## Share of Si replaced by Hf and the lattice parameter a of Si3SnO8 (C2/m)

This section asks one question. What share of Si replaced by Hf gives Si3SnO8 (C2/m) a lattice parameter a of 8.654 Å, within 0.050 Å? Runs with SevenNet-l3i5 in SevenNet settle it. We can compute results at 0, 33.3, 66.7 and 100 %, and at no other setting.

We start at 66.7 %. The result is 9.220 Å. The result exceeds the target. We need a second point to find the direction. At 100 % we get 9.703 Å. Drawing a straight line through the last two results gives about 28 %. The run at 33.3 %, the nearest setting, yields 8.805 Å. The last step went the right way but not far enough. So the next run is at 0 %, further on. It gives 8.637 Å. This is close enough to the target of 8.654 Å. The search stops here. Between the runs, the value should equal 8.654 Å at about 3.4 %.